We want the pressure that brings the lattice parameter b of GaIn5Sb6 (C2/m) to 6.0908 Å, with a tolerance of 0.0040 Å. To find it, we run calculations with PBE in VASP at several settings. For this exercise, a calculation can be done at 0, 0.5, 1 and 2 GPa, but not in between or beyond these values.

We start at 0 GPa. The result is 6.1238 Å.

With the result too high, we use a piece of physics: pressure usually shortens the lattice parameters. That puts the next setting at 1 GPa, and the calculation gives 6.0823 Å.

Now the target is bracketed by 0 GPa and 1 GPa. We pick 0.5 GPa, between the two, and get 6.1024 Å.

The target of 6.0908 Å lies between the results for 0.5 GPa and 1 GPa, which are neighbours among the available settings, but neither result is within the tolerance. The closest is 1 GPa, with 6.0823 Å. A straight line between the two results would reach the target at about 0.79 GPa.

The runs described above are summarised below, from first to last.

\begin{tabular}{lr}
\hline
pressure (GPa) & b (Å) \\
\hline
0 & 6.1238 \\
1 & 6.0823 \\
0.5 & 6.1024 \\
\hline
\end{tabular}